## Finding the right band gap among crystals that contain selenium

Which of 10 crystals that contain selenium has a band gap of 1.88 eV, to within 0.07 eV? To find out, the band gap is calculated for one candidate at a time with HSE06@PBE in GPAW 26.7.0. The crystal structures had already been relaxed with PBE before these calculations were made. The candidates and their known values of mean atomic mass are these:

```
candidate          mean atomic mass (u)
Cd12TeSe9S2 (Cm)                  93.81
Mg2Zn4SeS5 (P3m1)                 45.78
MgCd2Se3 (I-4m2)                  81.01
Ga2SeS2 (Imm2)                    56.51
CaSeO4 (I4_1/a)                   30.51
Mg6ZnGeSe8 (C2/m)                 57.23
Mg2TeSe (P4/mmm)                  63.80
PtSnSe4 (Imma)                   104.95
MgZnCdHgSe4 (Pm)                  89.82
ZrHfSe4 (I-4m2)                   97.60
```

Among crystals that contain selenium, a higher mean atomic mass has usually gone together with a smaller band gap. That pattern steers the search.

Beginning with Cd12TeSe9S2, we obtain a band gap of 1.39 eV.

Since the value is below the target, a crystal with a lower mean atomic mass comes next. MgCd2Se3, whose mean atomic mass is 81.01 u, yields 1.88 eV.

This crystal is the one the search set out to find.